At which pressure does the mean nearest-neighbour distance of SnPb4Se2S3 (I4/mmm) come to 2.910 Å, within 0.002 Å? We answer this with AM05 calculations in VASP. Calculations are available only at 0, 1, 2 and 4 GPa.

The first run, at 0 GPa, gives 2.935 Å. The value so far is too high. Since pressure usually brings the atoms closer together, the next run used 1 GPa, which gave 2.924 Å. From the last two runs, a linear estimate puts the target at about 2.3 GPa. The closest available setting is 2 GPa, which gives 2.911 Å. This result lies within the tolerance, which ends the search after three runs.

The following table summarizes all runs in the order in which they were carried out.

| pressure (GPa) | mean nearest-neighbour distance (Å) |
|---|---|
| 0 | 2.935 |
| 1 | 2.924 |
| 2 | 2.911 |